This report tracks a search for the biaxial strain in the (001) plane that brings the in-plane stress of ZnGeN2 (P2_1/c) to 1.826 GPa within 0.400 GPa, using PBEsol in GPAW. Runs are possible only at -1.5, -0.75, +0.75 and +1.5 %.

At −1.5 %, the first run gives −4.310 GPa.

So far the result is too low, and more stretching needs more tensile stress. The search therefore moves to −0.75 %, giving −2.130 GPa.

A straight line through the last two runs reaches the target at about +0.61 %. The nearest available setting, +0.75 %, gives 2.073 GPa.

That lies within tolerance of the target of 1.826 GPa. The search ends after three runs.

Summary of all runs so far, in the order they were made:

| strain (%) | in-plane stress (GPa) |
|---|---|
| −1.5 | −4.310 |
| −0.75 | −2.130 |
| 0.75 | 2.073 |